Among 14 crystals of three elements, we looked for a crystal whose minimum direct gap came to 3.9 eV, to within 0.1 eV, running PBE in VASP 6.6.1 for one candidate at a time. The table below gave the formation energy for every candidate, taken from earlier calculations.

\begin{tabular}{lr}
\hline
candidate & formation energy (eV/atom) \\
\hline
Na3Ag2Cl5 (C2/m) & -1.276 \\
SiSb12O20 (I23) & -1.425 \\
AlBiO4 (P3\_221) & -1.514 \\
ZnSiO3 (R-3) & -2.130 \\
AlIn4P5 (Imm2) & -0.305 \\
Zn5HgS6 (P3m1) & -0.669 \\
Al5AsP4 (R3m) & -0.596 \\
CaMgS2 (R-3m) & -1.766 \\
CaPbF4 (P4/mmm) & -3.144 \\
Zr3HfO8 (P2) & -3.461 \\
TiCO4 (Pmn2\_1) & -1.470 \\
Nb3Ga3N8 (Pm) & -0.576 \\
AgBiO2 (R-3m) & -0.614 \\
MgZnO2 (I4\_1/amd) & -2.017 \\
\hline
\end{tabular}

For crystals of three elements, earlier results suggested that when the formation energy was higher, the minimum direct gap was mostly smaller. That steered the choice.

The first candidate was CaPbF4, and its minimum direct gap came out as 4.8 eV. It was too high, so we went for a crystal with a higher formation energy. That was ZnSiO3, at −2.130 eV/atom, and it came out at 3.8 eV. That matched 3.9 eV, which made this the crystal we had been after.